Our goal is a crystal with a volume per atom of 13.96 Å³, within 0.60 Å³, among 8 crystals that contain gallium. With r2SCAN in the unnamed code, we calculate one candidate at a time until we find one.

The mean atomic mass of every candidate is known in advance and is given in the following table.

| candidate | mean atomic mass (u) |
|---|---|
| Na2GaCoO4 (C2/m) | 30 |
| AlGa2In3P6 (P31m) | 58 |
| AlGaO3 (Cc) | 29 |
| Ga3BiAs2 (I-4m2) | 95 |
| ZnGa2As2 (Cmmm) | 71 |
| AlGa5N6 (R3) | 38 |
| Al2GaBiSb4 (P-4m2) | 102 |
| Al2Ga3In2BP8 (Pm) | 47 |

The choice of candidates is guided by earlier results for crystals that contain gallium, in which a higher mean atomic mass mostly comes with a larger volume per atom.

As a first candidate we take ZnGa2As2, which gives 18.99 Å³. Too high. A crystal with a lower mean atomic mass should bring us closer, so we try AlGa2In3P6 with 58 u, which gives 22.99 Å³. Against our expectation, the result for AlGa2In3P6 moved away from the target, a reminder that the mean atomic mass is only a rough guide. The search continues. Because the value is above the target, we look for a lower mean atomic mass and take AlGaO3 (29 u). Its result is 13.76 Å³. This is the crystal we wanted, found after three runs.